Which of 10 crystals of three elements has an elastic constant C44 of 70.81 GPa, within 3.00 GPa? We calculate the elastic constant C44 for one candidate at a time, with PET-MAD-S 1.6 in UPET.

The table below shows the mean nearest-neighbour distance for each candidate, taken from earlier calculations.

| candidate | structure | mean nearest-neighbour distance (Å) |
|---|---|---|
| NiCu2O3 | P4_2/mmc | 1.9001 |
| HfNb2C | P6_3/mmc | 2.4299 |
| K2PbBr6 | P4/mnc | 2.8838 |
| CaHgBi | half-Heusler | 3.1040 |
| GePb3Se4 | Pm-3m | 3.0390 |
| Sc2GeS | R-3m | 2.6838 |
| AlGa3P4 | P-4m2 | 2.3617 |
| ZrHfCu | I4mm | 2.8122 |
| Ba2ZrO4 | I4/mmm | 2.2536 |
| Ta3NbC4 | R-3m | 2.2289 |

Earlier data on crystals of three elements show a trend. Those with a larger mean nearest-neighbour distance mostly have a lower elastic constant C44. We let this trend guide the search.

1. Candidate one is CaHgBi. The calculation gives 2.43 GPa.
2. We need a higher value, so we move to a smaller mean nearest-neighbour distance. Sc2GeS has 2.6838 Å and gives 68.79 GPa.

So this crystal is the one we want. The search ends.